This search goes through 13 crystals that contain bismuth, calculating the band gap of each in turn with r2SCAN+D4 in VASP 6.6.1, until one reaches 0.645 eV within 0.100 eV.

Each candidate's mean atomic mass is known in advance and listed below.

\begin{tabular}{lrr}
\hline
candidate & structure & mean atomic mass (u) \\
\hline
BiClO & P4/nmm & 87 \\
Bi4Se3SCl4 & Pm & 104 \\
Bi2S3 & R-3m & 103 \\
Bi4SeS3Cl4 & Pm & 96 \\
CsBiO3 & cubic perovskite & 78 \\
BiSb3Te6 & Pm & 134 \\
Bi2Sb2Te3Se3 & C2/m & 128 \\
Bi2O3 & Fd-3m & 93 \\
Bi2Te2Se & R-3m & 150 \\
BiTe & R-3m & 168 \\
RbBi2 & cubic Laves & 168 \\
BiSbS3 & R3m & 85 \\
GdBi & rock salt & 183 \\
\hline
\end{tabular}

Among crystals that contain bismuth, earlier results show that a higher mean atomic mass mostly goes with a smaller band gap, and the choice follows this.

Starting with BiClO gives 3.015 eV. Since the result exceeds the target, BiTe follows, with a higher mean atomic mass of 168 u, and yields 0.000 eV. From the last two results, a straight line points to a mean atomic mass near 151 u. Running Bi2Te2Se, at 150 u, gives 0.578 eV. This crystal is the one sought, matching 0.645 eV. The search ends after three runs.